Finding the biaxial strain in the (0001) plane at which MnFe2 (CdI2 type) reaches a target density

The aim of this search is to find the biaxial strain in the (0001) plane at which the density of MnFe2 (CdI2 type) reaches 9.65 g/cm³, within 0.03 g/cm³. Each setting is checked by a calculation with LDA in GPAW. Runs are possible only at the following settings: -4.5, -3, -1.5 and 0 %.

Starting at 0 %, the workflow obtains 9.41 g/cm³. The value obtained so far is too low. Because stretching a crystal usually lowers its density, the search moves to -1.5 %, which gives 9.63 g/cm³. This result lies within the tolerance around the target of 9.65 g/cm³, so the search stops here after two runs.